**Adjusting biaxial strain in the (001) plane to reach a chosen density in AlGa2N3 (Cm)**

For AlGa2N3 (Cm), I searched for the biaxial strain in the (001) plane that brings the density to 5.16 g/cm³ ± 0.01 g/cm³. All runs used MACE-MPA-0 in MACE 0.3.16. Calculations can be carried out at -1.5, -0.75, 0, +0.75 and +1.5 % and at no other setting.

At -0.75 %, the first result was 5.13 g/cm³. So far the result is too low. It is known that stretching a crystal usually lowers its density. On that basis I continued with -1.5 %, which gave 5.18 g/cm³. I found no setting that gives 5.16 g/cm³ within the tolerance. The settings -1.5 % and -0.75 % are adjacent, and their results lie on either side of the target without reaching it. Of the two, -1.5 % comes closest with 5.18 g/cm³. Interpolating linearly, the target would be reached at about -1.20 %.